YAl3O6 (R3) and the strain along [0001] under uniaxial stress needed for a target minimum direct gap

We look for the strain along [0001] under uniaxial stress that brings the minimum direct gap of YAl3O6 (R3) to 6.773 eV, within 0.020 eV, using HSE06@PBE calculations in GPAW 26.7.0. Before these calculations, LDA relaxes the crystal structures. Each candidate setting must come from this list: -3.6, -2.4, -1.2 and 0 %.

The search opens at 0 % with a result of 7.115 eV. No setting lies past the first one, and that first run gives a value that is too high. The search therefore turns to the remaining side and tries -1.2 %, which produces 7.010 eV. A straight line through the last two runs reaches the target at about -3.9 %. The nearest available setting is -3.6 %, and it gives 6.769 eV. The value falls inside the tolerance around the target, which ends the search after three runs.